**Finding the right biaxial strain in the (10-10) plane for a target minimum direct gap of BN (wurtzite)**

At what biaxial strain in the (10-10) plane is the minimum direct gap of BN (wurtzite) equal to 7.96 eV, within 0.03 eV? We settle this with AM05 calculations in Elk. The crystal structures had been relaxed beforehand, using PBEsol. In this set of calculations, runs are possible at -3, -2, -1 and 0 % and nowhere in between.

Our first calculation is at −1 %, and it gives 8.16 eV.

Too high so far. A second run at −3 %, to learn the direction, gives 7.70 eV.

Drawing a straight line through the last two results, we expect the target at about −1.9 %. At −2 %, the nearest setting we can use, the result is 7.95 eV.

That is within the tolerance, so the search ends here after three runs.